Sought is the crystal among 8 crystals of two elements with a density of 9.37 g/cm³, within 0.20 g/cm³. The density is calculated one candidate at a time with PBE+D3(BJ)+SOC in VASP. The mean atomic mass, already known for each candidate, is listed below.

```
candidate           mean atomic mass (u)
CdSe (zinc blende)                    96
AgBr (rock salt)                      94
ZnPb (WC type)                       136
HgPb (WC type)                       204
SnC3 (P-6m2)                          39
LiPb (WC type)                       107
CdTe (zinc blende)                   120
CdPb (WC type)                       160
```

Earlier results for crystals of two elements show that those with a higher mean atomic mass mostly have a higher density. This is used to guide the choice of candidates.

1. The first candidate is CdTe, with a density of 5.74 g/cm³.
2. This is too low, so a crystal with a higher mean atomic mass is taken next: HgPb, with 204 u. It gives 12.38 g/cm³.
3. A linear estimate from the last two results places the target near a mean atomic mass of 166 u. The closest remaining candidate, CdPb at 160 u, yields 9.93 g/cm³.
4. A straight line through the last two results puts the target at a mean atomic mass of about 150 u. ZnPb comes nearest among those left (136 u) and gives 9.38 g/cm³.

This matches 9.37 g/cm³ within the tolerance, so the search is concluded with this crystal.